Tuning Hf4Ti3IrSi8 (Pm) to a chosen lattice parameter b by varying the share of Ti replaced by Zr

For Hf4Ti3IrSi8 (Pm), we look for the share of Ti replaced by Zr at which the lattice parameter b comes to 3.756 Å within 0.003 Å. All runs use r2SCAN and are done in the unnamed code. Runs can be done at 0, 33.3, 66.7 and 100 %, but not at any setting in between or beyond.

The first run, at 66.7 %, gives 3.792 Å.

We are above the target, and with only one run we cannot say which way to go. Trying 100 % gives 3.810 Å.

From a straight line through the two latest results, the target should be reached at about 0 %. Running at 0 %, the nearest option, gives 3.757 Å.

This result is close enough, so no further runs are needed.